This search asks which thickness of a film with (10-10) faces gives W2Mo (P-3m1) a density of states near the Fermi level of 0.67 states/eV per atom, within 0.02 states/eV per atom. The calculations are done with LDA in VASP 6.6.1. Runs can be done at 3.8, 7.7, 11.5 and 15.4 Å, but not at any setting in between or beyond.

Our starting point is 7.7 Å, which gives 0.89 states/eV per atom.

We are above the target, and with only one run we cannot say which way to go. Trying 15.4 Å gives 0.60 states/eV per atom.

The target lies between the results at 7.7 Å and 15.4 Å, so the next run is at 11.5 Å, between the two. It gives 0.66 states/eV per atom.

The run at 11.5 Å gives 0.66 states/eV per atom, which meets the target, so we stop after three runs.